Memo: biaxial strain in the (010) plane needed to reach a target minimum direct gap for ZnSiN2 (Pna2_1)

The task is to locate the biaxial strain in the (010) plane at which ZnSiN2 (Pna2_1) reaches a minimum direct gap of 3.971 eV, with a tolerance of 0.020 eV. Calculations were done with r2SCAN in VASP. Runs are available only at 0, +0.8, +1.6 and +2.4 %.

A first calculation at 0 % returns 4.191 eV. The first run used the setting at one end of the range, and its value came out too high. Only settings on one side remain, so +0.8 % is next. It gives 4.114 eV. The next setting comes from a straight line through the last two runs, which hits the target at roughly +2.29 %. Nearest available is +2.4 %, with 3.814 eV. Drawing a straight line through the last two results puts the target near +1.56 %. At +1.6 %, the nearest setting available, the result is 3.966 eV. Since this is within tolerance, the search ends after four runs.